Task: find the biaxial strain in the (0001) plane that brings the minimum direct gap of SnSeS (P-3m1) to 0.944 eV. The result may deviate by 0.020 eV. We compute with PBE+D3(BJ) in the unnamed plane-wave code. Only the following settings can be computed: 0, +0.5, +1 and +1.5 %.

At 0 %, the first run yields 1.154 eV.

An extreme setting was tried first. The value there is too high. Only one direction is left open. Setting +1 % is run next. It yields 0.941 eV.

This is close enough. The search is complete after two runs.